Which of 13 crystals of the NiAs type has a Fermi velocity of 3.607 ×10⁵ m/s, within 0.200 ×10⁵ m/s? To answer this, we calculate the Fermi velocity with PBE in GPAW, one candidate at a time.

We begin with what is already known. Earlier calculations provide the volume per atom for every candidate, and these values are collected here.

```
candidate  volume per atom (Å³)
CoSi                     12.516
MoC                      10.482
InAs                     23.974
FeTe                     18.546
FeGe                     13.710
LuTe                     27.624
InBi                     31.634
InSb                     29.057
AlAs                     18.627
MnBi                     23.002
TaC                      11.824
HfSi                     20.192
PdSi                     15.932
```

Among crystals of the NiAs type, earlier results show a general pattern: where the volume per atom is larger, the Fermi velocity is mostly higher as well. This helps guide the search. The search starts with CoSi, which gives 5.195 ×10⁵ m/s. This is too high, so a crystal with a smaller volume per atom comes next: MoC, with 10.482 Å³. It gives 3.686 ×10⁵ m/s. This matches the target within the tolerance, so this crystal is the one we were looking for.